At what biaxial strain in the (001) plane does SnO (P4/nmm) reach a volume per atom of 17.909 Å³, to within 0.050 Å³? Calculations with PBE+D3(BJ) in the unnamed plane-wave code can settle this. Only the following settings are available for the runs: 0, +1.2, +2.4 and +3.6 %.

The run at 0 % is the starting point, and it yields 17.512 Å³.

At this point the result is too low. The physics helps here: stretching a crystal usually gives it more volume. So +2.4 % is the sensible next step, and it returns 18.047 Å³.

Since 0 % and +2.4 % bracket the target, I tried +1.2 %, which lies between them. That gives 17.790 Å³.

This is a case where the available settings are simply too coarse. The results for the neighbours +1.2 % and +2.4 % bracket 17.909 Å³, but neither is within tolerance. The nearest is +1.2 %, at 17.790 Å³. A straight-line interpolation between the two suggests about +1.8 %.